# Finding the share of Te replaced by Se that gives BeTe (zinc blende) a chosen lattice parameter a

This search looks for the share of Te replaced by Se that gives BeTe (zinc blende) a lattice parameter a of 5.37 Å, to within 0.02 Å. Each run is a PBEsol calculation in GPAW 26.7.0. The possible settings are 0, 25, 50, 75 and 100 %. Values between them were not calculated.

At 75 %, the first result is 5.26 Å.

The value is too low. With only one run, the direction is unclear. A run at 25 % gives 5.50 Å.

The last two runs define a straight line. It meets the target at about 52 %. The next run is at 50 %, the nearest setting. The result is 5.38 Å.

The result lies within the tolerance. No further runs were needed.